An effective electron mass to order: choosing from crystals of two elements

The task: find among 8 crystals of two elements one whose effective electron mass is 0.50 mₑ, within 0.01 mₑ. I worked through the candidates one at a time with PBE+D3 in GPAW 26.7.0. The atomic positions and cells had been relaxed with PBEsol before I ran these calculations. Before choosing, it helps to look at the minimum direct gap of the candidates, which earlier calculations have already supplied. The table below gathers them.

| candidate | structure | minimum direct gap (eV) |
|---|---|---|
| Si3N4 | P31c | 4.78 |
| CdS | wurtzite | 1.22 |
| BeS2 | Cccm | 1.10 |
| Sn3N4 | P31c | 0.36 |
| BeTe | zinc blende | 3.81 |
| MgTe2 | Pa-3 | 1.06 |
| SnO2 | I4_1/amd | 1.73 |
| Ge3N4 | P31c | 2.29 |

Earlier results offer a useful hint for crystals of two elements. Those with a larger minimum direct gap mostly also have a larger effective electron mass, so I chose with that in mind. First up is SnO2, with an effective electron mass of 0.22 mₑ. Falling short of the target, I turned to a crystal with a larger minimum direct gap, BeTe at 3.81 eV. It gives 0.29 mₑ. Since the value is too low, I chose Si3N4 (P31c), with a minimum direct gap of 4.78 eV, which is larger. The result is 0.70 mₑ. The window I ended up with runs from 3.81 eV to 4.78 eV. That is where the minimum direct gap of the crystal I wanted ought to fall, given the rule I followed and the numbers from three runs. But none of the candidates I had yet to try has a minimum direct gap inside it. The closest was Si3N4 (P31c), at 0.70 mₑ.